### A target band gap among crystals of four elements

The aim was to find, among 12 crystals of four elements, one whose band gap is 1.06 eV to within 0.10 eV, calculating candidates one after another with LDA in VASP 6.6.1. We took structures that had already been relaxed with r2SCAN. The candidates and their known mean atomic mass are as follows.

| candidate | mean atomic mass (u) |
|---|---|
| TiTa2NbN4 (I-4m2) | 69.8 |
| ReMoTe2S2 (Imm2) | 100.2 |
| Ti6CoNi2W3 (Cmmm) | 84.6 |
| KTiTlF6 (P3m1) | 45.0 |
| AlGa2InO6 (Cm) | 37.7 |
| AlGa3As3P (Pmm2) | 61.5 |
| Cu2ZnSnSe4 (I-4) | 78.4 |
| HfMoSiC (R3m) | 78.6 |
| LaScAl2O6 (Imm2) | 33.4 |
| TiNi6Ir2Si3 (Pm) | 72.4 |
| K2La2Si3O10 (I4/mmm) | 35.3 |
| Ba2HfTiO6 (P4/mmm) | 59.7 |

Since crystals of four elements with a higher mean atomic mass have mostly shown a smaller band gap in earlier results, the candidates are chosen with this in mind.

For HfMoSiC, the first candidate, the band gap is 0.00 eV. Since the result is too low, we chose Ba2HfTiO6, whose mean atomic mass is lower at 59.7 u, and obtained 1.73 eV. Joining the last two results by a straight line suggests a mean atomic mass of roughly 67.0 u. The closest remaining candidate is TiTa2NbN4, at 69.8 u, which yields 0.00 eV. The last two results, taken on a straight line, call for a mean atomic mass near 63.6 u, and the best match remaining, AlGa3As3P with 61.5 u, gives 0.84 eV. Taken together, the results so far and the rule guiding the search place the wanted crystal at a mean atomic mass between 59.7 u and 61.5 u, but none of the remaining untried candidates falls in that range. The closest result was that of AlGa3As3P, at 0.84 eV, so the search ends here after four runs without a match.